We searched for the biaxial strain in the (0001) plane at which the minimum direct gap of Ca3BBr3N2 (R32) equals 3.70 eV to within 0.01 eV. All runs used r2SCAN as implemented in VASP. Runs can be performed at 0, +1, +2 and +3 %, and at no other setting.

The first run, at 0 %, gave 3.81 eV. The search began at an extreme setting. That run gave a value above the target. All remaining candidates therefore lie on one side. The next run, at +2 %, gives 3.74 eV. A linear estimate from the last two runs places the target near +3.1 %. We used the nearest available setting, +3 %, and obtained 3.70 eV. This meets the tolerance. In total, the search required three runs.